Using PET-OMat-S in UPET 0.3.1, we search for the biaxial strain in the (001) plane at which the density of Fe4C (Pm-3m) lies within 0.02 g/cm³ of 7.29 g/cm³. Only the settings 0, +1, +2 and +3 % are open to calculation, so the search proceeds over this list alone.

At +1 %, the starting point, the result is 7.26 g/cm³.

At this stage the value is too low. It is known that stretching a crystal usually lowers its density, and so the setting 0 % should bring the value closer to the target. The run gives 7.34 g/cm³.

The settings 0 % and +1 % are neighbours among those available, and the target of 7.29 g/cm³ lies between their results, yet neither result falls within the tolerance. The closer of the two is +1 %, with 7.26 g/cm³. A straight line drawn between the two results would reach the target at about +0.6 %.